The aim of this experiment is to find the share of Li replaced by Na at which LiAlO2 (P4_12_12) has a lattice parameter c of 6.24 Å, with a tolerance of 0.04 Å. The runs use PBEsol in ABINIT. Within this protocol, a run can be made at each of 0, 25, 50, 75 and 100 %, and at no setting outside this list.

Run 1 is made at 100 %. It gives 7.04 Å. The value obtained at the extreme setting used first is too high. This leaves only the settings on one side to be examined, beginning with 50 %, for which the calculation gives 6.67 Å. The direction was right and the step too short, so 25 % is tried next and yields 6.48 Å. The last step was not yet far enough. The next setting, 0 %, lies beyond it and gives 6.25 Å. The result lies close enough to the target of 6.24 Å, and the search stops after four runs.